## Dependence of the c-axis Drude plasma energy of ZrH2 (I4/mmm) on strain along [001] under uniaxial stress, with a search for a set value

At which strain along [001] under uniaxial stress the c-axis Drude plasma energy of ZrH2 (I4/mmm) reaches 3.766 eV, within 0.007 eV, is determined below by a series of PBE calculations in VASP 6.6.1. The available runs are restricted to the settings -3.6, -2.4, -1.2 and 0 %.

At 0 %, the first run yields 3.684 eV.

Because the initial run was made at the extreme setting and its value was too low, the search could continue in one direction only. At −1.2 % the value is 3.764 eV. The value is within the tolerance of the target, so the search stops here, after two runs in total.